# A screen of crystals of space group Immm that contain oxygen for a target minimum direct gap

This entry searches 9 crystals of space group Immm that contain oxygen for a minimum direct gap of 2.39 eV. A deviation of 0.07 eV is accepted. Each candidate is calculated in turn with PBE in SIESTA. The table below lists one value per candidate. That value is the volume per atom, taken from earlier calculations.

| candidate | volume per atom (Å³) |
|---|---|
| Li2PdO2 | 10.8 |
| K2PdO2 | 17.9 |
| MgZn2O3 | 10.0 |
| K2MgO2 | 18.9 |
| SiSn3O8 | 11.6 |
| K2ZnO2 | 18.2 |
| Na2PtO2 | 14.2 |
| Si3GeO8 | 8.5 |
| Li2TiO3 | 8.8 |

The choice of candidate follows a rule for crystals of space group Immm that contain oxygen. In earlier results, a larger volume per atom mostly came with a smaller minimum direct gap.

First, K2ZnO2 is calculated. It gives 0.65 eV. The target is higher. Hence Li2TiO3 is tried, whose volume per atom is smaller at 8.8 Å³. Its value is 2.37 eV. With this result the search is complete after two runs. This crystal is the answer.